We want to find, among 8 crystals that contain selenium, a crystal whose minimum direct gap is 1.82 eV, allowing 0.10 eV. The minimum direct gap is calculated for one candidate after another with RPBE in GPAW. Before these calculations, the structures had been relaxed with a different method, PBEsol.

Each candidate's mean atomic mass is known in advance. Here they are.

```
candidate      structure  mean atomic mass (u)
In2SeS            Pmn2_1                    85
MgCdSe2            I-42d                    74
BeSe         zinc blende                    44
CsSeCN              Pnma                    59
Mg3Zn3Se2S4           Cm                    46
ZrHf3Se8           P-42m                   105
Rb2Se3            Cmc2_1                    82
ZnCdTeSe             R3m                    96
```

We are guided by earlier results for crystals that contain selenium, in which those with a higher mean atomic mass mostly show a smaller minimum direct gap.

For ZrHf3Se8, the first candidate, the minimum direct gap is 0.50 eV. The value falls short, so we go to In2SeS, whose mean atomic mass of 85 u is lower. We obtain 1.40 eV. Treating the last two results as lying on a straight line, we expect the target near a mean atomic mass of 76 u. We take MgCdSe2, whose mean atomic mass of 74 u is closest, and get 1.80 eV. With this crystal the target of 1.82 eV is met, and the search ends after three runs.